Setting the static permittivity of ZrHfO4 (P-4m2) by varying the strain along [001] under uniaxial stress

The question is which strain along [001] under uniaxial stress gives ZrHfO4 (P-4m2) a static permittivity of 57.65, with a tolerance of 0.80. PBEsol calculations in Quantum ESPRESSO 7.5 settle it. The available settings are 0, +0.8, +1.6 and +2.4 %. No other setting can be run.

A first run at 0 % yields 52.36.

Since the first run already used an end setting and fell short, the remaining candidates all lie on one side of it. Of these, +0.8 % was tried next and gave 57.11.

That result is within the tolerance, and the search stops after two runs.